Task: find the biaxial strain in the (10-10) plane at which the minimum direct gap of Ag6MoSiO8 (R3) reaches 0.89 eV, within 0.01 eV. Calculations with PBE in VASP 6.6.1. Runs are available only at 0, +0.75, +1.5 and +2.25 %.

Start at 0 %. Result: 0.93 eV.
Result of the first run is above the target. That run already sat at the limit of the range, so the search can only move one way. +0.75 % gives 0.89 eV.
That meets the tolerance. No further runs needed.